# Searching crystals that contain indium for a wanted bulk modulus

Among 11 crystals that contain indium, which one has a bulk modulus close to 163 GPa? We accept anything within 6 GPa. Each run is a PET-OMat-S calculation in UPET. Here is the volume per atom of each candidate. We know these from earlier calculations.

| candidate | structure | volume per atom (Å³) |
|---|---|---|
| TiInAs2 | P3m1 | 27.1 |
| Y3Sc4InN8 | Pmmm | 13.0 |
| AlIn4Sb4As | Imm2 | 33.8 |
| ZrInCdNi2 | Cmmm | 17.4 |
| InB4P5 | Cm | 13.9 |
| In5Sb2As2P | R3m | 31.7 |
| Sc4InN5 | R-3m | 11.8 |
| AlIn3SbN3 | Pm | 17.8 |
| Ga4In2As3N3 | Cm | 18.6 |
| Al4In4Bi4AsP3 | Imm2 | 29.9 |
| ScAl2InN4 | P4/mmm | 10.6 |

Here is a rule of thumb for crystals that contain indium. When the volume per atom is larger, the bulk modulus is mostly lower. Earlier results support this, and we use it to choose.

1. We calculate In5Sb2As2P first and get 43 GPa.
2. We fell short. So we pick InB4P5, which has a smaller volume per atom of 13.9 Å³. The result is 123 GPa.
3. The value is below the target. Next comes a crystal with a smaller volume per atom: ScAl2InN4, at 10.6 Å³. Its result is 204 GPa.
4. Use the last two results for a linear estimate. It gives a volume per atom near 12.3 Å³. The best match left is Sc4InN5, at 11.8 Å³, which gives 186 GPa.
5. That is too high. So we want a crystal whose volume per atom is larger. We take Y3Sc4InN8, with a volume per atom of 13.0 Å³. It gives 165 GPa.

That result falls inside the tolerance. The search ends here with this crystal, after five runs.